For KTaO3 (cubic perovskite), a Poisson's ratio of 0.252 is wanted, with a tolerance of 0.001. The pressure is changed from run to run, and the Poisson's ratio is calculated each time with PBEsol in VASP. It should be kept in mind that runs are possible at 0, 2, 4 and 6 GPa and at no other settings.

At 0 GPa, the first run gives 0.239. The first run was made at an end of the range, and the value obtained was too low. Only the settings on one side therefore remain, so 4 GPa is tried next. It gives 0.248. The next setting is found with a straight line through the last two runs, which meets the target at about 5.8 GPa. At 6 GPa, the nearest setting available, a value of 0.252 is obtained. The result is close enough to the target, 0.252, and no further runs are needed. In total, three runs were made.

In the following table, the runs are shown in the sequence in which they were made.

| pressure (GPa) | Poisson's ratio |
|---|---|
| 0 | 0.239 |
| 4 | 0.248 |
| 6 | 0.252 |